The question is: what pressure brings the lattice parameter c of ScHf5 (P-62m) to 5.0060 Å, to within 0.0030 Å? The calculations use PET-MAD-S 1.6 in UPET 0.3.1. The available settings are 0, 1, 2, 3 and 4 GPa. Values between them cannot be run.

Starting at 0 GPa, the calculation gives 5.0729 Å. The next run uses 1 GPa and gives 5.0535 Å. This choice follows from two facts: the value so far is too high, and pressure usually shortens the lattice parameters. A linear estimate from the last two runs puts the target near 3.4 GPa. We use the closest available setting, 3 GPa. It gives 5.0172 Å. A straight line through the last two runs reaches the target at about 3.6 GPa. The nearest available setting is 4 GPa, and it gives 5.0000 Å. Settings 3 GPa and 4 GPa bracket the target of 5.0060 Å, yet both results lie outside the tolerance, and no setting exists between them. The best available result is therefore 5.0000 Å, obtained with 4 GPa. Drawing a straight line between the two results gives about 3.7 GPa as the point where the target would be reached.